This work finds, by r2SCAN+D3(BJ) calculations with VASP, the pressure for which the volume per atom of WS2 (P6_3/mmc) equals 16.8 Å³ to within 0.1 Å³. We considered exclusively the values 0, 2, 4 and 6 GPa.

A first calculation at 0 GPa returns 18.0 Å³. The value so far is too high. Since pressure lowers the volume per atom, the next run uses 2 GPa and gives 17.3 Å³. A straight line through the last two runs reaches the target near 3.4 GPa. The nearest available setting, 4 GPa, gives 16.9 Å³. This lies within the tolerance of the target, so the search ends after three runs.